We look for the strain along [111] under uniaxial stress at which the volume per atom of AlAs (zinc blende) equals 23.83 Å³, allowing a tolerance of 0.02 Å³. The answer comes from calculations with PBE in CP2K. For this question, results exist at 0, +0.75, +1.5 and +2.25 % only.

Run one is made at +0.75 %. It gives 23.70 Å³. Because stretching a crystal usually gives it more volume, a result that is too low tells us which side to search on. The next run uses +2.25 % and gives 23.93 Å³. A straight line through the last two runs reaches the target at about +1.60 %. The nearest available setting is +1.5 %, which gives 23.82 Å³. This is close enough to 23.83 Å³ to stop, after three runs in total.